Among 11 crystals of three elements, one with a minimum direct gap of 3.000 eV, within 0.300 eV, is sought. Calculations use GLLB-SC in GPAW 26.7.0, one candidate per run. The geometries used here come from an earlier relaxation with PBEsol. The mean atomic mass of each candidate is already known and is listed below.

| candidate | mean atomic mass (u) |
|---|---|
| Hf2GeO6 (C222) | 58 |
| GaInN2 (Pmc2_1) | 53 |
| Na4Br3Cl (Pm-3m) | 46 |
| CdSiAs2 (I-42d) | 73 |
| KHF2 (I4/mcm) | 20 |
| HfSn3O8 (Cmmm) | 55 |
| CaPbS2 (R-3m) | 78 |
| Si2GeC3 (P6_3mc) | 27 |
| SrCO3 (Pnma) | 30 |
| Rb2MoO4 (C2/m) | 47 |
| BaMg2Bi2 (P-3m1) | 121 |

Guide for crystals of three elements: a higher mean atomic mass mostly means a smaller minimum direct gap, according to earlier results.

First run: Si2GeC3, giving 4.484 eV.

The last value is too high. Moving to a higher mean atomic mass, the next candidate is Na4Br3Cl, with 46 u. It gives 8.215 eV.

The result for Na4Br3Cl moved away from the target, contrary to the rule of thumb. The mean atomic mass is therefore not the only factor. The search continues. To bring the value down, a crystal with a higher mean atomic mass is taken: CaPbS2, at 78 u. Its result is 3.100 eV.

The target of 3.000 eV is met by this crystal, and the search stops here.